Here is the search for a mean nearest-neighbour distance of 2.419 Å, within 0.030 Å, among 11 crystals of space group R-3m. Each candidate was calculated in turn with SevenNet-0 in SevenNet.

For guidance I had the mean atomic mass of all candidates already, as in this table.

| candidate | mean atomic mass (u) |
|---|---|
| Zr2SeN | 68.86 |
| Zn2AlIn3O8 | 45.01 |
| Sn2NO | 66.86 |
| Na2Sn2O3 | 47.34 |
| Sn2TeS | 99.27 |
| Zr3HfSe8 | 90.33 |
| Cd2SeS | 83.96 |
| LaOF | 57.97 |
| CaLi4CdSn2 | 52.21 |
| Fe2Co3Ni3 | 58.07 |
| BaReF6 | 54.69 |

To choose, I relied on what earlier results show for crystals of space group R-3m: where the mean atomic mass is higher, the mean nearest-neighbour distance is mostly larger too.

First up was Sn2TeS, with a result of 3.009 Å. To bring the value down, I chose Sn2NO, with a lower mean atomic mass of 66.86 u, and it gave 2.489 Å. A straight line through the last two results puts the target at a mean atomic mass of about 62.50 u. Of the candidates left, Fe2Co3Ni3 comes nearest (58.07 u), and it gave 2.411 Å. That matches the target of 2.419 Å, so the search among the crystals ended here after three runs.